# Worked example: finding the biaxial strain in the (001) plane at which Si2Ge2Sn (Cm) reaches a chosen density

We want the biaxial strain in the (001) plane that brings the density of Si2Ge2Sn (Cm) to 4.374 g/cm³, with a tolerance of 0.006 g/cm³. To find it, we run calculations with PBEsol in SIESTA 5.4.2 at several settings. The available settings are limited to 0, +0.5, +1 and +1.5 %.

At 0 %, the first calculation gives 4.418 g/cm³. With the result too high, we use a piece of physics: stretching a crystal usually lowers its density. That puts the next setting at +0.5 %, and the calculation gives 4.389 g/cm³.

That step helped but fell short. Going on to +1 % gives 4.360 g/cm³. Neither +0.5 % nor +1 % gives a result within the tolerance, although the target of 4.374 g/cm³ lies between them and they are neighbouring settings. The nearer one is +1 %, at 4.360 g/cm³. If we join the two results with a straight line, the target is reached at about +0.76 %.